# Which of the crystals that contain arsenic has the wanted transverse speed of sound

The target is a transverse speed of sound of 2.8 km/s, within 0.1 km/s. The candidates are 8 crystals that contain arsenic. They are calculated one after the other with PBEsol+D3(BJ) in GPAW.

We start from earlier calculations of the volume per atom. The table gives it for every candidate.

| candidate | structure | volume per atom (Å³) |
|---|---|---|
| B2SbAs | P-4m2 | 15.2 |
| B12AsP | R3m | 8.8 |
| B2AsP | P-4m2 | 12.3 |
| Al3AsP2 | P3m1 | 20.8 |
| CsSnAs | P6_3mc | 33.1 |
| GaAs | wurtzite | 22.4 |
| AlAs | wurtzite | 22.3 |
| Al2AsP | Pmn2_1 | 21.2 |

Earlier results for crystals that contain arsenic show that a larger volume per atom mostly goes with a lower transverse speed of sound. This guides the choice among these candidates.

First comes B12AsP. The calculated transverse speed of sound is 7.6 km/s. Since the result is too high, the next choice is CsSnAs, with a larger volume per atom of 33.1 Å³. The calculation gives 1.8 km/s. Too low. Next comes AlAs, whose volume per atom is smaller at 22.3 Å³. Its result is 3.2 km/s. This is too high. The next candidate should have a larger volume per atom. GaAs, at 22.4 Å³, gives 2.8 km/s. This is within the tolerance. The search is complete.